The target is a band gap of 1.409 eV for Ga3AlAs4 (Cm), within 0.030 eV. The corresponding biaxial strain in the (010) plane is located by a sequence of HSE06@PBE calculations in GPAW 26.7.0. The crystal structures used here had previously been relaxed with LDA. Within the present scheme, calculations are possible exclusively at -4.5, -3, -1.5 and 0 %.

The first run, at 0 %, gives 1.507 eV.

The search began at an extreme of the available settings. The value obtained there was too high, which leaves only settings on one side. Of these, -1.5 % is taken next and gives 1.411 eV. With this result inside the tolerance, the search ends.